I sought the biaxial strain in the (0001) plane at which the in-plane stress of PrTiO3 (R-3c) reaches 3.46 GPa within 0.60 GPa, using PET-OMat-S calculations in UPET. Calculations can be carried out only at the following settings: -2, -1, +1 and +2 %.

I started the search at +2 %, which gave 6.29 GPa.
It is known that more stretching needs more tensile stress. As my value so far was too high, I moved to -1 %, where the calculation gave -3.02 GPa.
A linear estimate from the last two runs places the target near +1.1 %. I therefore ran at +1 %, the closest setting available, and obtained 3.07 GPa.
This is close enough to 3.46 GPa to fall within the tolerance, so no further runs were needed.